Using PBEsol in VASP 6.6.1, we searched for the biaxial strain in the (001) plane that brings the volume per atom of SiC3 (P-4m2) to 8.06 Å³, with a tolerance of 0.04 Å³. Only the settings 0, +1.5, +3 and +4.5 % were available for runs, and no values between them have been computed.

A first run at +1.5 % yielded 8.13 Å³. Since stretching a crystal usually gives it more volume, and the value found so far was too high, the search shifted to 0 %, where the result was 7.95 Å³. With the neighbouring settings 0 % and +1.5 % bracketing the target of 8.06 Å³ but neither result within the tolerance, the search concluded without success. Of the two, +1.5 % came nearest, at 8.13 Å³. Linear interpolation between them gives an estimate of about +0.9 %.